The aim is to find, among 9 crystals of space group Pa-3, one whose minimum direct gap comes to 0.702 eV, within 0.050 eV. I ran LDA in GPAW for one candidate at a time.

The table below lists the mean nearest-neighbour distance of each candidate, taken from earlier calculations.

\begin{tabular}{lr}
\hline
candidate & mean nearest-neighbour distance (Å) \\
\hline
CdSe2 & 2.50 \\
SiO2 & 1.81 \\
ZnSe2 & 2.44 \\
PtP2 & 2.25 \\
FeS2 & 2.18 \\
GeO2 & 1.91 \\
SnO2 & 2.06 \\
PtN2 & 1.62 \\
PdP2 & 2.24 \\
\hline
\end{tabular}

For crystals of space group Pa-3, the earlier data suggest a pattern: the mean nearest-neighbour distance and the minimum direct gap mostly move in opposite directions. So when I needed a smaller minimum direct gap, I looked at candidates with a larger mean nearest-neighbour distance. I started with PdP2, whose minimum direct gap came out as 0.847 eV. The value lies above the target, so I went on to PtP2, whose mean nearest-neighbour distance is larger (2.25 Å). It gave 1.566 eV. Against the rule of thumb, PtP2 took the value further from the target. The mean nearest-neighbour distance evidently does not decide everything, but I continued the search. To bring the value down, I turned to a crystal with a larger mean nearest-neighbour distance. That was ZnSe2, at 2.44 Å, which gave 0.681 eV. That matches the target of 0.702 eV within the tolerance, which makes this crystal the one sought. The search took three runs.